**Finding the biaxial strain in the (0001) plane at which ZnGeO3 (R3c) reaches a set minimum direct gap**

Goal: a minimum direct gap of 3.31 eV for ZnGeO3 (R3c), within 0.03 eV, by adjusting the biaxial strain in the (0001) plane. All runs use HSE06@PBE in GPAW. The crystal structures used here had been relaxed beforehand with PBEsol. The available settings are -2, -1, 0, +1 and +2 %. I cannot run the calculation at any other value.

The first run, at 0 %, gives 3.49 eV. That is too high, and one run does not tell me which way to go, so I make a second run at -1 %. It gives 3.60 eV. Drawing a straight line through the last two points, I expect the target at about +1.6 %. The run at +2 %, the nearest setting, gives 3.23 eV. A linear estimate from the last two runs puts the target near +1.4 %, so I run at +1 %, the closest setting available. It gives 3.37 eV. The search ends without a match. The target of 3.31 eV lies between the results for +1 % and +2 %, two neighbouring settings, but neither result is within the tolerance. The closest is +1 %, with 3.37 eV. A straight line between the two results reaches the target at about +1.4 %.